This search aimed to find, among 10 crystals that contain sulfur, one whose band gap came within 0.05 eV of 2.34 eV. Each candidate was calculated in turn with HSE06@PBE using GPAW. Before these calculations, the structures had been relaxed using PBEsol. The following table lists the known mean atomic mass of each candidate.

```
candidate           mean atomic mass (u)
CaSO4 (Cmcm)                          23
SiSeS (I2_12_12_1)                    46
Bi2Sb2Te5S (Cm)                      133
MgAg2SiS4 (I-4)                       50
Na6AsPS8 (P-4)                        31
LiIn2AgS4 (I-4)                       59
MgHgSi2S6 (R3)                        47
Zn6Te2SeS3 (Pmm2)                     69
CsAu3S2 (P-3m1)                      131
KInP2S7 (C2)                          40
```

Earlier results for crystals that contain sulfur showed that those with a higher mean atomic mass mostly had a smaller band gap, and this guided the choice of candidates.

1. First, CaSO4 was calculated, with a result of 8.11 eV.
2. Since the result was too high, the next candidate was chosen with a higher mean atomic mass. This was Bi2Sb2Te5S (133 u), which gave 0.30 eV.
3. Since the result was too low, the next candidate was chosen with a lower mean atomic mass. This was LiIn2AgS4 (59 u), which gave 2.33 eV.

This was the crystal that had been sought, and the search ended there.